# Finding the biaxial strain in its plane that gives In2SeS (single layer) the wanted minimum direct gap

I searched for the biaxial strain in its plane that gave In2SeS (single layer) a minimum direct gap of 1.40 eV within 0.03 eV, calculating each setting with PBEsol in Quantum ESPRESSO. The structures were not relaxed in these runs, as that had already been done with PBE. The set of settings open to calculation was -2, -1, 0, +1 and +2 %, and nothing else.

My first run was at 0 %. It gave 1.58 eV. This was too high. With only one result I could not tell which way to move, so the second run was at -1 %, giving 1.75 eV. Drawing a straight line through the last two results put the target at roughly +1.1 %, so I ran the closest available setting, +1 %. It gave 1.42 eV. That matched the target of 1.40 eV within the tolerance, so I stopped.